Using PET-OMat-S as run in UPET 0.3.1, calculations are performed for ZnSe (zinc blende) at several values of the biaxial strain in the (111) plane until its isotopically pure lattice thermal conductivity at 300 K lies within 0.4 W/(m K) of 13.7 W/(m K). Only the settings -1, 0, +1 and +2 % are available for the runs.

The search begins at 0 %, where the result is 16.7 W/(m K). With the value above the target and only one run available, it is not clear in which direction to proceed, so the setting is tried at -1 % as well. This gives 17.7 W/(m K). Since the last step led away from the target, the setting is moved to the opposite side, to +1 %, and gives 15.0 W/(m K). By a linear estimate from the two most recent runs, the target lies at about +2.0 %. The calculation at the nearest available setting, +2 %, gives 12.8 W/(m K). The target of 13.7 W/(m K) lies between the results for +1 % and +2 %, which are neighbouring settings, yet neither result falls within the tolerance. The closest is +2 %, with 12.8 W/(m K). A straight line between the two results reaches the target at about +1.6 %.